This memo describes a search among 11 crystals that contain vanadium for one with a density of 8.7 g/cm³, within 0.2 g/cm³. Candidates are calculated one by one with PBEsol in VASP. Known values of the mean atomic mass for the candidates are as follows.

| candidate | structure | mean atomic mass (u) |
|---|---|---|
| Ti3V3Al2C4 | P3m1 | 33.2 |
| NbV2N3 | P-62m | 39.5 |
| Nb3VFe4Sb4 | P-43m | 86.7 |
| MgNbVO6 | Cm | 29.3 |
| YV2InO8 | I-4 | 36.1 |
| Ti2VCN2 | I4/mmm | 31.1 |
| VMnBiAs | P3m1 | 97.4 |
| HfV3Si4Ge4 | C222 | 61.2 |
| Ti3VSi2Ge2 | Pm | 49.5 |
| Ta3NbV2AsP5 | Cm | 80.6 |
| VMnC2 | Amm2 | 32.5 |

Within crystals that contain vanadium, earlier results show a higher density for most of those with a higher mean atomic mass. This serves as a guide in choosing among the candidates.

The search begins with MgNbVO6. Its density is calculated as 4.2 g/cm³.

With the result too low, a candidate with a higher mean atomic mass is selected, namely Nb3VFe4Sb4 at 86.7 u. It yields 8.6 g/cm³.

This is the crystal in question, and no further candidates are examined.